# Choice of pressure to reach a specified lattice parameter c for Na4IrO4 (I4/m)

The question addressed here is which pressure gives Na4IrO4 (I4/m) a lattice parameter c of 4.4503 Å, to within 0.0100 Å. Runs are carried out with PET-OMAD-S in UPET 0.3.1. The available runs are restricted to 0, 5, 10 and 15 GPa.

Run one is made at 0 GPa and gives 4.7147 Å.

The value so far is too high. Since pressure usually shortens the lattice parameters, the next setting lies on the side this indicates, and 5 GPa gives 4.6047 Å.

On a linear estimate from the two most recent runs, the target lies near 12.0 GPa. A run at 10 GPa, the nearest available setting, gives 4.5162 Å.

A straight line through the last two runs reaches the target at about 13.7 GPa. The nearest available setting is 15 GPa, which gives 4.4467 Å.

That lies within tolerance of the target of 4.4503 Å, and the search stops after four runs.